Searching crystals that contain silicon for a chosen effective hole mass

The question was which of 10 crystals that contain silicon had an effective hole mass of 0.9 mₑ, within 0.1 mₑ. We calculated the effective hole mass one candidate at a time, with r2SCAN+rVV10 in VASP. Before any of this, the crystal structures had been relaxed with PBE. Earlier calculations had already given us the band gap of all the candidates. They are listed here.

```
candidate      structure  band gap (eV)
SiSn3S8               C2          1.975
TiSi3C4             P3m1          1.188
Mg2SiGeO6             R3          5.089
SiGeSn2O8             Pm          1.801
Zr5SiN8            F-43m          1.064
SiGe2SnS8             C2          1.954
Hf5SiN8            F-43m          1.464
SiGeSn2S8             C2          2.009
SiO2              P6_322          5.846
Na2AlGaSi4O12         C2          5.319
```

Earlier work on crystals that contain silicon had shown that a larger band gap mostly meant a larger effective hole mass, so we chose accordingly.

We picked SiO2 to start with, and it came out at 1.7 mₑ.

That was too high, so the next crystal had a smaller band gap. It was Mg2SiGeO6, with 5.089 eV, and it gave 2.2 mₑ.

For Mg2SiGeO6 the value went the wrong way, which showed that band gap did not tell the whole story. The search continued. With the result above the target, we chose SiGeSn2S8, which had a smaller band gap at 2.009 eV, and got 1.0 mₑ.

So this was the crystal we had been looking for.